We searched for the biaxial strain in the (10-10) plane that brought the mean nearest-neighbour distance of AlInCu2O4 (P-3m1) to 1.862 Å, within 0.002 Å, using PBEsol calculations performed with the unnamed plane-wave code. The grid of settings comprised -2, -1, 0, +1 and +2 % only.

The search began at 0 %, where the value was 1.889 Å. The result was too high. It is known that stretching a crystal usually moves its atoms apart. The search therefore moved to -2 %, and this run gave 1.862 Å. The value was within the tolerance, and the search was complete after two runs.